One at a time, 11 crystals that contain tantalum are calculated with rSCAN in VASP 6.6.1 until one has a volume per atom of 19.42 Å³, within 0.40 Å³. Known in advance for every candidate is its mean atomic mass, given here.

```
candidate         mean atomic mass (u)
Ta2As3 (C2/m)                      117
HfTaN2 (P-6m2)                      97
TaBiO4 (Cmcm)                       76
TaWSb2 (P-6m2)                     152
TaNbN2 (Pc)                         75
Ta2NbGe3 (P-3m1)                   112
ZrTa (P-3m1)                       136
TaN (I4_1md)                        97
TaCr2WP4 (Amm2)                     74
TaPbNO2 (P4/mmm)                    87
Ta3Ge (Pm-3n)                      154
```

Earlier results for crystals that contain tantalum show that those with a higher mean atomic mass mostly have a larger volume per atom. This guides the choice here, though the rule is drawn from crystals that contain tantalum only. ZrTa is calculated first and gives 20.48 Å³. That is too high, so next comes a crystal with a lower mean atomic mass: Ta2As3, at 117 u. It gives 19.20 Å³. This is the crystal in question, and the search ends.